### The volume per atom of Ba2TiSnO6 (Fm-3m) as a function of strain along [110] under uniaxial stress

The question for Ba2TiSnO6 (Fm-3m) is which strain along [110] under uniaxial stress puts its volume per atom at 13.155 Å³, allowing 0.020 Å³ either way. We find out with PBEsol calculations in SIESTA. Calculations were possible only at -4.5, -3, -1.5 and 0 %.

We start at 0 %, which gives 13.423 Å³. The value so far is too high. Since stretching a crystal usually gives it more volume, the next setting should lie on the side that corrects this, so we try -3 %, which gives 13.218 Å³. A linear estimate from the last two runs puts the target near -3.9 %, so we run at -4.5 %, the closest setting available, and get 13.121 Å³. The results for -4.5 % and -3 %, two neighbouring settings, bracket the target of 13.155 Å³, but each lies outside the tolerance. The nearest is the one for -4.5 %, which gives 13.121 Å³. A straight line between the two results crosses the target at about -4.0 %.

Below is the full list of runs from this part of the work, in chronological order.

| strain (%) | volume per atom (Å³) |
|---|---|
| 0 | 13.423 |
| -3 | 13.218 |
| -4.5 | 13.121 |